For MnPd (C2/m), we look for the pressure that brings the maximum atomic spin moment to 3.91 μB, allowing a tolerance of 0.01 μB. Each run is an SCAN calculation in VASP 6.6.1. The crystal structures used here had been relaxed beforehand with PBEsol. Only the following settings can be computed: 0, 3, 6 and 12 GPa.

At 6 GPa, the first calculation yields 3.88 μB.

The result falls short of the target, and we do not yet know which way to go. So we try 0 GPa, where the value is 3.95 μB.

A linear estimate from the last two runs points to about 3.4 GPa. The nearest setting we can use is 3 GPa, and it gives 3.92 μB.

The result is within the tolerance of the target value, so no further runs are needed. In total the search took three runs.

Let us collect the runs from this section in one table, keeping the order in which they were done.

| pressure (GPa) | max. spin moment of an atom (μB) |
|---|---|
| 6 | 3.88 |
| 0 | 3.95 |
| 3 | 3.92 |